Aim: find the biaxial strain in the (001) plane at which the volume per atom of Ge3Sb2Te3Se3 (C2/m) reaches 26.472 Å³, within 0.060 Å³. Calculations with LDA in CP2K answer this. Only the settings 0, +0.8, +1.6 and +2.4 % can be computed.

The search starts at 0 %. The result is 26.075 Å³. Result so far: too low. From physics, stretching a crystal usually gives it more volume. The search therefore continues with +0.8 %, which gives 26.350 Å³. The direction was right. The next run is at +1.6 %, further along. Result: 26.627 Å³. The search ends without a match. The target 26.472 Å³ lies between the results for +0.8 % and +1.6 %. These are neighbouring settings. Both results miss the tolerance. Setting +0.8 % comes closest, at 26.350 Å³. Linear interpolation gives about +1.15 %.